Using UPET with PET-MAD-S 1.6, runs at several settings were made to find the biaxial strain in the (0001) plane at which the density of Ca4PdO6 (R-3c) is 4.47 g/cm³, within 0.01 g/cm³. Only the settings -3.6, -2.4, -1.2 and 0 % were available for the runs.

I started with a run at 0 %, which gives 4.33 g/cm³. It is known that stretching a crystal usually lowers its density. As the current value was too low, this pointed towards -2.4 %, and that run returned 4.48 g/cm³. This value is sufficiently close to the target, and so no further runs were needed. Interpolation between the runs places exactly 4.47 g/cm³ at roughly -2.24 %.